Calculations with LDA in Quantum ESPRESSO are used to find the thickness of a film with (110) faces at which the band gap of PbSe (rock salt) comes to 0.882 eV, to within 0.040 eV. Calculations are available only at 4.4, 8.7, 13.1 and 17.4 Å.

A first calculation at 13.1 Å yields 0.682 eV. Since the result falls short of the target and the direction of the dependence is not yet known, a further run follows at 4.4 Å. The result there is 1.414 eV. As the target falls between the values obtained at 4.4 Å and 13.1 Å, an intermediate run is made at 8.7 Å. The result is 0.907 eV. This lies within the tolerance, and no further runs are required.

The following table gives all runs in the order in which they were made.

| thickness (Å) | band gap (eV) |
|---|---|
| 13.1 | 0.682 |
| 4.4 | 1.414 |
| 8.7 | 0.907 |